**Finding the strain along [0001] under uniaxial stress that sets the mean nearest-neighbour distance of Ru3Mo2 (P3m1)**

This search determines the strain along [0001] under uniaxial stress that brings the mean nearest-neighbour distance of Ru3Mo2 (P3m1) to 2.6595 Å (tolerance 0.0010 Å). Each run is a PET-OMAD-S calculation in UPET. Runs are available only at -0.75, 0, +0.75 and +1.5 %.

A first calculation at 0 % yields 2.6699 Å. The current value is too high, and stretching a crystal usually moves its atoms apart. This points to -0.75 % as the next setting. It gives 2.6600 Å. This meets the target of 2.6595 Å within the allowed deviation. No further runs are needed.